# Pressure needed for a target volume per atom in TaBrN (Cmmm)

Target: volume per atom of TaBrN (Cmmm) at 17.02 Å³ ± 0.08 Å³. Variable: pressure. Method PBE, program VASP 6.6.1. Runs are available only at 0, 4, 8 and 16 GPa.

Initial setting 0 GPa, result 17.49 Å³. Because pressure lowers the volume per atom, a value that is too high calls for a step toward 8 GPa. Run at 8 GPa: 16.55 Å³. Estimate by straight line: 4.0 GPa. Next run at 4 GPa: 16.97 Å³. That meets the tolerance. No further runs needed.